For GaAlAs2 (R3m), the pressure is varied until the shortest interatomic distance equals 2.209 Å within 0.020 Å. Each run is an r2SCAN calculation in the unnamed plane-wave code. Runs are available only at the following settings: 0, 3, 50 and 75 GPa.

The search starts at 75 GPa, which gives 2.131 Å. Pressure usually brings the atoms closer together. With the value too low, this points to 3 GPa as the next setting. Result: 2.423 Å. A straight line through the last two runs reaches the target at about 55.8 GPa. The nearest available setting is 50 GPa, which gives 2.195 Å. The result meets the target of 2.209 Å within tolerance. The search ends after three runs.